**Choice of biaxial strain in the (0001) plane for a target strain normal to the plane in Zn3TeS2 (P3m1)**

The question is which biaxial strain in the (0001) plane gives Zn3TeS2 (P3m1) a strain normal to the plane of 0.8 %, allowing a deviation of 0.1 %. I answer it with SIESTA, at the LDA level. I can only run calculations at the following settings: -2, -1, +1 and +2 %.

The first run, at +1 %, gives -0.7 %. So far the result is too low. It is known that a crystal that is stretched in a plane usually gets thinner across it. This points me to -2 %, and that run gives 1.5 %.

On a straight line through the last two runs the target lies at about -1.0 %, so I go to -1 %, the nearest setting on offer. It gives 0.8 %. This meets the target of 0.8 % within the tolerance, so no further run is needed.